**Selection from crystals of four elements on the basis of maximum zone-centre phonon frequency without LO shift**

For a set of 10 crystals of four elements, a candidate with a maximum zone-centre phonon frequency without LO shift of 425.47 cm⁻¹, within 20.00 cm⁻¹, was sought. The calculations were performed with VASP and PBEsol, one candidate at a time.

Earlier calculations provide the volume per atom for every candidate. These values are given below.

<table>
<tr><th>candidate</th><th>structure</th><th>volume per atom (Å³)</th></tr>
<tr><td>KNaTa2O6</td><td>Amm2</td><td>12.51</td></tr>
<tr><td>AlGaIn2S6</td><td>R3</td><td>19.56</td></tr>
<tr><td>YScIn2N4</td><td>R-3m</td><td>12.65</td></tr>
<tr><td>Li2TaNbO6</td><td>R-3</td><td>10.58</td></tr>
<tr><td>ScGaIn2N4</td><td>P-42m</td><td>14.06</td></tr>
<tr><td>LaTaSn2O6</td><td>Fm-3m</td><td>15.68</td></tr>
<tr><td>BaSrNF</td><td>R3m</td><td>20.59</td></tr>
<tr><td>AlGa3PN3</td><td>P3m1</td><td>13.00</td></tr>
<tr><td>Na2Zn2SeC</td><td>P4mm</td><td>17.49</td></tr>
<tr><td>ZrTaCN</td><td>P4/mmm</td><td>11.45</td></tr>
</table>

Candidates were selected with the help of earlier results for crystals of four elements, which show that a larger volume per atom mostly coincides with a lower maximum zone-centre phonon frequency without LO shift.

1. For LaTaSn2O6, the first candidate, the maximum zone-centre phonon frequency without LO shift was calculated as 853.59 cm⁻¹.
2. A crystal with a larger volume per atom was required, since the result was too high. For BaSrNF, with 20.59 Å³, the calculation yielded 422.32 cm⁻¹.

With this value, the crystal sought was found, and no further candidates were examined.